Films that contain fluorine selected by their ionisation energy

One by one, 11 films that contain fluorine are calculated with HSE06@PBE in GPAW, with the goal of finding an ionisation energy of 8.6 eV within 0.2 eV. Structural relaxation had been carried out beforehand with PBE, and these structures were used without change. Each candidate's band gap is known from earlier calculations. These values are shown below.

```
candidate,crystal structure,film,band gap (eV)
BaSrF4(11-20),R-3m,4.3 Å,7.723
Cd2SnF6(100),I4/mmm,7.9 Å,2.543
CaHfO2F2(11-20),R3m,5.6 Å,6.074
RbKY2F8(11-20),–,"8 Å, Rb at the surface",8.413
MgF2(100),rutile,4.7 Å,8.574
K2SiF6(110),Fm-3m,8.8 Å,8.758
BaF2(111),fluorite,14.4 Å,8.068
LiHF2(11-20),R-3m,4.6 Å,9.262
CaHF(110),half-Heusler,5.8 Å,4.693
Mg2Zn2ClF7(100),–,"13 Å, Cl at the surface",2.817
CdF2(111),fluorite,15.8 Å,5.038
```

Earlier results for films that contain fluorine show that those with a larger band gap mostly have a higher ionisation energy. This trend guides the choice among the candidates.

A first calculation on BaF2(111) yields 9.0 eV. This is too high, so a crystal with a smaller band gap is chosen next: BaSrF4(11-20), with a band gap of 7.723 eV. It gives 8.7 eV. Since this result falls within the tolerance, this is the crystal that was sought, found after two runs.